The mean nearest-neighbour distance of Ga2In3AsP4 (R3m) should come to 2.479 Å, within 0.004 Å. The question is which pressure achieves this. Runs with MACE-MPA-0 in MACE are used to find out. Settings are fixed in advance. They are 0, 2, 4 and 8 GPa, and runs are possible at these only.

The search starts at 8 GPa. The result is 2.400 Å. The value so far is too low. It is known that pressure usually brings the atoms closer together. The next setting is therefore 2 GPa. It gives 2.455 Å.

A straight line through the last two runs reaches the target at about -0.6 GPa. The nearest available setting is 0 GPa. It gives 2.477 Å. That is close enough to 2.479 Å. No further runs are needed.